Search among 8 crystals that contain molybdenum for a density of 7.487 g/cm³, within 0.100 g/cm³. Each density is calculated separately, with PBEsol+D3(BJ) in VASP. The mean atomic mass is known for all of them. It is listed below.

```
candidate  structure  mean atomic mass (u)
Mo3Te6H           Cm                   105
MoTe2       P6_3/mmc                   117
MoS2        P6_3/mmc                    53
MoS2           P-3m1                    53
MoS2             R3m                    53
WMo3Se8         Pmm2                    92
MoSe2       P6_3/mmc                    85
MoS2           P-6m2                    53
```

The choice rests on earlier results for crystals that contain molybdenum. In these, the mean atomic mass and the density mostly rise together.

1. The first candidate is MoS2 (P-3m1). Its density comes out at 5.593 g/cm³.
2. Since the result is too low, the next candidate has a higher mean atomic mass. This is MoSe2, with 85 u. Its result: 7.547 g/cm³.

This is the crystal that was sought.